Searching crystals that contain hafnium for a wanted maximum instantaneous d-shell moment

We search 13 crystals that contain hafnium for one with a maximum instantaneous d-shell moment of 1.97 μB, allowing 0.05 μB either way. Each candidate is calculated on its own, with PBEsol+DMFT in w2dynamics. Keep in mind that the structures were first relaxed with PBEsol, and only then were the values calculated with another method. The calculations assume a paramagnet at 600 K.

Each candidate's maximum lasting d-shell moment is known from earlier calculations, as shown in this table:

| candidate | structure | max. lasting moment of a d shell (μB) |
|---|---|---|
| HfNbN2 | P6_3/mmc | 0.0 |
| HfNb3CN3 | Pm-3m | 0.1 |
| HfV3C4 | Pm-3m | 0.2 |
| HfTiRu3 | P4mm | 0.2 |
| Zr2HfVS8 | C222 | 1.1 |
| Hf5NbC3 | P31m | 0.1 |
| HfFe2 | cubic Laves | 0.7 |
| HfAlPd2 | P4/mmm | 0.0 |
| HfAlPd2 | I4/mmm | 0.0 |
| HfMo2 | cubic Laves | 0.0 |
| Hf8Cr | I4/mmm | 0.8 |
| HfAlPd2 | Heusler | 0.0 |
| Hf2Nb4C3 | C2/m | 0.1 |

To choose well, we use what earlier results show for crystals that contain hafnium, namely that a larger maximum lasting d-shell moment mostly comes with a larger maximum instantaneous d-shell moment.

1. The first candidate is HfV3C4, which gives 1.74 μB.
2. That is too low, so next we try a crystal with a larger maximum lasting d-shell moment: HfFe2, whose maximum lasting d-shell moment is 0.7 μB. It gives 1.93 μB.

This crystal meets the target of 1.97 μB, so no more candidates need to be checked. In total the search took two runs.